This section follows a search for the biaxial strain in the (001) plane that gives Ba2ZrTe4 (I4/mmm) a volume per atom of 36.955 Å³, within 0.060 Å³, the volume per atom being calculated with PBEsol in VASP. At our disposal are runs at the settings -2.4, -1.6, -0.8 and 0 % and at no others, and it is within this set that the answer has to be found.

At 0 %, the starting point, the result is 37.379 Å³.
It is known that stretching a crystal usually gives it more volume. With the current value too high, this fixes the side on which the search must continue, and the run with -0.8 % returned 36.959 Å³.
That is close enough to 36.955 Å³, so no further run is needed.